To find the biaxial strain in the (0001) plane giving SiO2 (P3_121) a volume per atom of 13.38 Å³ (tolerance 0.02 Å³), a series of PBE calculations was run in VASP 6.6.1. Runs are limited to -1.5, -1, -0.5 and 0 %.

Run 1 at 0 % gives 13.43 Å³. The last value is too high. Because stretching a crystal usually gives it more volume, the search moves to −1 %. The result there is 13.18 Å³. Since the results at −1 % and 0 % bracket the target, −0.5 % is tried next and yields 13.31 Å³. Of the available settings, −0.5 % and 0 % are neighbours whose results lie on either side of the target of 13.38 Å³, both outside the tolerance. 0 % gives the closest value, 13.43 Å³. The target would be reached at about −0.21 % on a straight line between the two results.